Which of 10 crystals with the cubic perovskite structure has a lattice parameter a of 3.93 Å, to within 0.03 Å? The lattice parameter a is calculated for one candidate after another with SevenNet-l3i5 in SevenNet 0.13.0. Known values of mean atomic mass for the candidates are collected below.

```
candidate  mean atomic mass (u)
SrTiO3                     36.7
KNiF3                      31.0
GaInO3                     46.5
KAgF3                      40.8
LaAlS3                     52.4
SrZrO3                     45.4
BaZrO3                     55.3
AlGaO3                     28.9
CaZrO3                     35.9
AlCoO3                     26.8
```

Guiding the choice is a rule from earlier results for crystals with the cubic perovskite structure: a higher mean atomic mass mostly comes with a larger lattice parameter a. For the first candidate, SrZrO3, the lattice parameter a comes out at 4.20 Å. Since the result is too high, SrTiO3 is chosen next for its lower mean atomic mass of 36.7 u, and it gives 3.94 Å. This crystal is the one that was looked for, and the search ends here.